The biaxial strain in the (0001) plane that gives ZrWC2 (P-6m2) a chosen volume per atom

At which biaxial strain in the (0001) plane does ZrWC2 (P-6m2) have a volume per atom of 12.242 Å³, to within 0.040 Å³? We address this with r2SCAN calculations in VASP. Only the settings -1.2, 0, +1.2 and +2.4 % were available for the runs.

Run one is at 0 %, with a result of 11.780 Å³. The result so far is too low. It is known that stretching a crystal usually gives it more volume. The next run therefore uses +2.4 %. It gives 12.263 Å³. The result is within the tolerance. No further runs are needed. The exact target of 12.242 Å³ would lie at roughly +2.30 %, by interpolation between the runs.